Choice of the biaxial strain in the (0001) plane for a given minimum direct gap of SnSeS (P-3m1)

The aim is to find the biaxial strain in the (0001) plane at which SnSeS (P-3m1) has a minimum direct gap of 0.94 eV, to within 0.02 eV. Calculations use PBE+D3(BJ) in ABINIT. The choice of setting is limited to 0, +0.5, +1 and +1.5 %.

We start at +1.5 %. The result is 0.82 eV.

The first run was at an end of the available range, and the result came out too low. This leaves settings on one side only. The next choice is +1 %, which gives 0.94 eV.

The target is met within the tolerance, and the search is complete.